The task is to find, among 11 crystals that contain germanium, one with a band gap of 2.181 eV ± 0.100 eV. Candidates are calculated one by one with r2SCAN in the unnamed code.

The mean atomic mass of each candidate is already known:

```
candidate            mean atomic mass (u)
Hf2SiGeO8 (Cmmm)                     48.8
GeO2 (rutile)                        34.9
Hf2GeN4 (I-42d)                      69.4
Si7Ge (R3m)                          33.7
Ti2GeSnO8 (Pmmm)                     34.6
Si2GeO6 (C2)                         25.0
CuGeAsS (R3m)                        60.8
SnGeSiC (P3m1)                       57.9
NiAg2GeSe4 (Pmn2_1)                  82.9
ZrTiGe (Cmcm)                        70.6
SrAgGe3 (I4mm)                       82.7
```

Among crystals that contain germanium, those with a higher mean atomic mass mostly have a smaller band gap. Earlier results show this. The search uses it.

The first candidate is ZrTiGe. Its band gap comes out at 0.000 eV.

The result lies below the target. Next is Hf2SiGeO8, with a lower mean atomic mass of 48.8 u. It gives 2.242 eV.

Its value meets the target of 2.181 eV. This is the crystal that was looked for.